Task: find the biaxial strain in the (001) plane at which the in-plane stress of Sn3Pb5Se8 (P2/m) reaches -1.0 GPa within 0.2 GPa, using PBEsol calculations in VASP 6.6.1. The available settings are -2, -1, +1 and +2 %, and no others.

A first run at -2 % yields -2.2 GPa.

The value is too low. Since more stretching needs more tensile stress, the next setting is -1 %, which gives -1.0 GPa. The result is close enough to -1.0 GPa, so the search is complete after two runs.